## The biaxial strain in the (100) plane needed for a set mean nearest-neighbour distance of NiB (Cmcm)

Runs with PET-OMAD-S in UPET 0.3.1 are to find the biaxial strain in the (100) plane at which the mean nearest-neighbour distance of NiB (Cmcm) is 1.8901 Å, within 0.0020 Å. Only -2.4, -1.6, -0.8 and 0 % are available as settings.

Start at 0 %, giving 1.9339 Å. Because stretching a crystal usually moves its atoms apart and the current value is too high, -1.6 % is tried next. It gives 1.9040 Å. A straight line through the last two runs reaches the target near -2.34 %. The nearest available setting is -2.4 %, which gives 1.8893 Å. This is within tolerance, and the search ends after three runs.